## Searching crystals that contain oxygen for a target heat capacity at 300 K

Question: which of 12 crystals that contain oxygen has a heat capacity at 300 K of 26 J/(K·mol of atoms), within 1 J/(K·mol of atoms)? The heat capacity at 300 K is calculated one candidate at a time with PBEsol in Quantum ESPRESSO 7.5.

From earlier calculations, the volume per atom of each candidate is known:

\begin{tabular}{lr}
\hline
candidate & volume per atom (Å³) \\
\hline
SrAuO2 (P4/mmm) & 14.804 \\
NaO (Immm) & 13.236 \\
ScAsO4 (I4\_1/amd) & 11.640 \\
RbBrO3 (R3m) & 17.732 \\
LaNbO4 (C2/c) & 13.595 \\
ScInSi2O7 (C2) & 11.731 \\
ZrCdO3 (R-3) & 13.157 \\
CdHgO2 (R-3m) & 16.358 \\
Rb2O (antifluorite) & 24.940 \\
HfO2 (P2\_1/c) & 11.415 \\
GeSnO4 (I4\_1md) & 10.830 \\
SrCaO2 (P4/mmm) & 15.295 \\
\hline
\end{tabular}

For crystals that contain oxygen, earlier results link volume per atom and heat capacity at 300 K: where the volume per atom is larger, the heat capacity at 300 K is mostly higher as well. This sets the order of the search.

First candidate: ScInSi2O7, heat capacity at 300 K 17 J/(K·mol of atoms). Too low, so a crystal with a larger volume per atom is next: Rb2O (volume per atom 24.940 Å³). It gives 26 J/(K·mol of atoms). This crystal meets the target within the tolerance. The search stops here.